The task is to find, among 12 crystals of four elements, a crystal whose mean nearest-neighbour distance is 2.666 Å within 0.020 Å. We use r2SCAN+rVV10 in VASP and calculate one candidate after the other.

For every candidate, the mean atomic mass is known in advance. Here are the values:

<table>
<tr><th>candidate</th><th>mean atomic mass (u)</th></tr>
<tr><td>HfTiPb2O6 (P4/mmm)</td><td>73.68</td></tr>
<tr><td>TiSn2Se4S2 (P-3m1)</td><td>73.92</td></tr>
<tr><td>HfSnSe3S (P3m1)</td><td>94.36</td></tr>
<tr><td>AlGa2SbP2 (P3m1)</td><td>58.36</td></tr>
<tr><td>HfSn2Se3S3 (Cm)</td><td>83.22</td></tr>
<tr><td>InFeAsN (P3m1)</td><td>64.90</td></tr>
<tr><td>BaSrZr2O6 (Imm2)</td><td>50.34</td></tr>
<tr><td>NbSnSe3S (P3m1)</td><td>80.10</td></tr>
<tr><td>Mo2Te2SeS (P-6m2)</td><td>93.02</td></tr>
<tr><td>AlSbAsP (R3m)</td><td>63.66</td></tr>
<tr><td>La4MgP4O (P-43m)</td><td>71.98</td></tr>
<tr><td>V3WTe7Se (Pm)</td><td>109.07</td></tr>
</table>

To choose the next candidate, we use a trend seen in earlier results for crystals of four elements: those with a higher mean atomic mass mostly have a larger mean nearest-neighbour distance.

For La4MgP4O, our first candidate, the calculation gives 2.409 Å. The value is too low, so we choose HfSnSe3S, which has a higher mean atomic mass of 94.36 u. The calculation gives 2.647 Å. That meets the target of 2.666 Å within the tolerance, so this is the crystal we wanted.